Here the task is to find which share of Pb replaced by In gives PbS (rock salt) a lattice parameter a of 5.9536 Å, within 0.0030 Å, and PBE calculations in VASP 6.6.1 do the work. Now, runs can be done at 0, 6.25, 12.5 and 25 %, but not at any other setting.

We start at 6.25 %, which gives 5.9959 Å. That's above the target. Since one run can't tell us the direction, we add a run at 25 %, which gives 5.9518 Å. That result is within the tolerance, and the search ends. For exactly 5.9536 Å, interpolation between the runs gives about 24.23 %.